## Effect of pressure on the mean nearest-neighbour distance of Sr2ZnN2 (I4/mmm)

At which pressure does the mean nearest-neighbour distance of Sr2ZnN2 (I4/mmm) equal 2.0564 Å, within 0.0040 Å? The question is answered by PBEsol calculations in VASP 6.6.1. The admissible settings for a run are limited to 0, 5, 10 and 20 GPa.

A first calculation at 20 GPa gives a value of 2.0200 Å. At this stage the result was too low. It is known that pressure usually brings the atoms closer together. Accordingly, the search moved to 10 GPa, where the calculated value was 2.0570 Å. This satisfies the tolerance. In total the search comprised two runs. An interpolation between the runs gives about 10.16 GPa for exactly 2.0564 Å.